## Bi4BrCl3O4 (Amm2): the biaxial strain in the (001) plane required for a given band gap

Calculations with PBE+D3(BJ) in GPAW 26.7.0 were used to find the biaxial strain in the (001) plane at which Bi4BrCl3O4 (Amm2) has a band gap of 2.39 eV, within 0.02 eV. The answer has to be looked for among -3, -1.5, 0, +1.5 and +3 %, since runs are possible at these settings only.

A value of 2.45 eV was obtained from the first run, at 0 %.

Too high a value was obtained, and one run does not show which way to go. A second run at +3 % gave 2.30 eV.

From a straight line through the last two runs, the target is expected at about +1.2 %. The closest available setting is +1.5 %, and it gave 2.38 eV.

This agrees with the target of 2.39 eV within the tolerance. In total, three runs were made.